Which of 8 crystals of space group P3m1 has a density of states near the Fermi level of 0.13 states/eV per atom, within 0.01 states/eV per atom? We calculate the density of states near the Fermi level for one candidate at a time with HSE12s in VASP 6.6.1. All calculations use structures relaxed beforehand with r2SCAN. Below, each candidate appears with its known mean atomic mass.

```
candidate	mean atomic mass (u)
TiNbWC3	60
TaNbWC3	82
CoNiRuSi6	43
HfNbWC3	82
ZrNbWC3	67
CoNiPtSi6	53
CoNiIrSi6	53
CoNiPdSi6	44
```

The choice follows a trend in earlier results for crystals of space group P3m1: where the mean atomic mass is higher, the density of states near the Fermi level is mostly higher as well.

1. A calculation on TaNbWC3 opens the search and returns 0.32 states/eV per atom.
2. To bring the result down toward the target, we choose a lower mean atomic mass: CoNiPdSi6 with 44 u, giving 0.13 states/eV per atom.

That identifies the crystal in question, which ends the search after two runs.